Here the target is a shear modulus of 52 GPa, within 6 GPa. There are 15 crystals of three elements to choose from. We work through them one at a time with PBEsol in VASP 6.6.1. The table shows the volume per atom for every candidate, taken from earlier calculations.

```
candidate,structure,volume per atom (Å³)
K3CdH5,I4/mcm,18.174
AlCuIr2,P3m1,13.506
ScAl3N4,Cm,11.342
CuPd2Sn,P4/mmm,15.081
Al4PN3,Pm-3m,10.404
Al3As2N,Cmc2_1,17.595
SiGe6O8,F-43m,15.835
Cs2MnF6,Fm-3m,19.368
HfGeO4,I4_1/a,10.196
CuAgBr2,P4/mmm,20.794
Cd2SeS,I-42d,26.456
KTlCl2,P-3m1,31.152
ZrTi2C3,I4/mmm,10.953
HgPbF4,P4/mmm,15.517
AlNi2Cu,P4/mmm,11.160
```

Earlier results for crystals of three elements show a pattern. Those with a larger volume per atom mostly have a lower shear modulus. This guides our choice.

Start with CuAgBr2. The calculated shear modulus is 12 GPa. A smaller volume per atom should bring the value up. So we try SiGe6O8, at 15.835 Å³. The result is 23 GPa. The result is below the target. We move to AlCuIr2, with a smaller volume per atom of 13.506 Å³. Its result is 120 GPa. Drawing a straight line through the last two results suggests a volume per atom of about 15.139 Å³. Next is CuPd2Sn, which comes nearest with 15.081 Å³. It returns 54 GPa. This crystal meets the target of 52 GPa. The search is complete.